The aim is to find which of 10 crystals of 5 elements has a formation energy of -2.78 eV/atom, within 0.09 eV/atom. The formation energy is calculated with r2SCAN in GPAW 26.7.0, one candidate at a time.

The following table lists the candidates together with their known mean atomic mass.

```
candidate             mean atomic mass (u)
LaTiFePbO6 (F-43m)                   54.58
ZrHfSiGeO8 (P2)                      41.54
AlInHgTe2S2 (C2)                     94.53
Mg5Cd6HgTe6S6 (P31m)                 81.44
Zn2Sn2SbAsP2 (P1)                    78.35
Ta4WMoC2N4 (Cm)                      90.30
SrMgZrSnO6 (I-4)                     41.79
Zn3CdHg2Se3S3 (Cm)                   86.90
Na2HgSnTe2S2 (Fmm2)                  85.58
HfIn4Si2GeO14 (Cm)                   45.03
```

The search is guided by a trend seen in earlier results for crystals of 5 elements, where a higher mean atomic mass mostly comes with a higher formation energy.

We begin with ZrHfSiGeO8, for which the calculation gives -3.07 eV/atom.

The value is below the target. The next candidate therefore has a higher mean atomic mass: HfIn4Si2GeO14, at 45.03 u, gives -2.35 eV/atom.

Joining the last two results with a straight line points to a mean atomic mass of about 42.95 u. Among those still untried, SrMgZrSnO6 (41.79 u) is nearest, and its result is -2.80 eV/atom.

This crystal is therefore the one that was looked for, and the search ends here.